Finding the biaxial strain in the (010) plane that gives AlGaO3 (C2/m) a target band gap

Here we search for the biaxial strain in the (010) plane that brings the band gap of AlGaO3 (C2/m) to 2.4 eV within 0.1 eV, using RPBE in SIESTA. We can only run the calculation at the following settings: 0, +1.2, +2.4 and +3.6 %.

We begin with 0 %, which gives 2.9 eV. With the first run at one end of the range giving too high a value, the search can only continue toward the other end. The next step is +1.2 %, which yields 2.8 eV. Right direction, not yet far enough. Going on to +3.6 % gives 2.4 eV. That is within the tolerance, and the search ends here.